Among 9 crystals of two elements, we look for one whose Fermi velocity comes to 6.986 ×10⁵ m/s within 0.200 ×10⁵ m/s, calculating the Fermi velocity with r2SCAN+SOC in the unnamed code for one candidate after another.

The candidates are listed below together with their mean atomic mass, which is known already.

```
candidate,structure,mean atomic mass (u)
PtSb,NiAs type,158.4
PtAs,NiAs type,135.0
PtSn,NiAs type,156.9
PdTe,NiAs type,117.0
Ti2Mo,I4/mmm,63.9
V2Mo,I4/mmm,65.9
NiTe2,CdI2 type,104.6
AsTe2,CdI2 type,110.0
W3Mo,Fm-3m,161.9
```

For crystals of two elements, earlier results suggest a simple guide: a higher mean atomic mass usually comes with a higher Fermi velocity. The choice of candidates follows this rule.

The search starts with PdTe, and the result is 5.519 ×10⁵ m/s.

This is too low, so a crystal with a higher mean atomic mass comes next: PtAs, whose mean atomic mass is 135.0 u. It gives 5.951 ×10⁵ m/s.

To raise the result, a crystal with a higher mean atomic mass is chosen, namely PtSn at 156.9 u, and it yields 9.980 ×10⁵ m/s.

Taken together, the results so far and the rule that guided the search place the wanted crystal at a mean atomic mass between 135.0 u and 156.9 u. None of the candidates not yet computed falls within that interval, so the search ends here without a match. The closest result was that of PtAs, at 5.951 ×10⁵ m/s.